At what strain along the line at right angles to a shortest lattice vector under uniaxial stress does the effective electron mass of WMoO6 (single layer) come to 0.662 mₑ, within 0.020 mₑ? Calculations with PBEsol in GPAW answer this. The crystal structures were relaxed beforehand with PBE. Values exist only at -2, -1, 0, +1 and +2 %, with no intermediate settings.

Initially, at 0 %, the value is 0.524 mₑ.
To learn which way raises the value, which is too low, a second run at -1 % follows, with 0.445 mₑ.
By a straight line through the two latest runs, the target lies at about +1.7 %, so +2 % is next, giving 0.670 mₑ.
The result matches the target of 0.662 mₑ within the tolerance, so the search ends after three runs.